Finding the biaxial strain in the (110) plane at which Mn2Al (I4/mmm) attains a chosen density

At what biaxial strain in the (110) plane does Mn2Al (I4/mmm) reach a density of 6.635 g/cm³, within 0.009 g/cm³? I addressed this with a series of r2SCAN calculations in the unnamed plane-wave code. Calculations can be carried out only at the following settings: -1, -0.5, 0, +0.5 and +1 %.

My first run used 0 % and gave a value of 6.709 g/cm³. It is known that stretching a crystal usually lowers its density. As my value so far was too high, I moved to +1 %, where the calculation gave 6.617 g/cm³.

With the target enclosed by the runs at 0 % and +1 %, the next calculation used +0.5 % and yielded 6.663 g/cm³. No available setting reached the target. The neighbouring settings +0.5 % and +1 % gave results on either side of 6.635 g/cm³, but neither fell within the tolerance. The closer of the two was +1 %, with 6.617 g/cm³, and a linear interpolation between them places the target at about +0.80 %.